For ZrHf2Se6 (P-31m), the pressure is sought at which the maximum zone-centre phonon frequency without LO shift equals 256 cm⁻¹ to within 1 cm⁻¹. The calculations use PBE+D3(BJ) in VASP. Calculations are possible at 0, 1.5, 3 and 6 GPa and at no other settings.

The first run, at 0 GPa, gives 231 cm⁻¹.

The first value, obtained at the extreme setting, falls short of the target. Only one side is left open, and the next run, with 3 GPa, gives 244 cm⁻¹.

From a straight line through the last two points, about 5.8 GPa is expected to meet the target. The nearest setting is 6 GPa, and it gives 256 cm⁻¹.

Since this is within the tolerance, the search is closed, having taken three runs in total.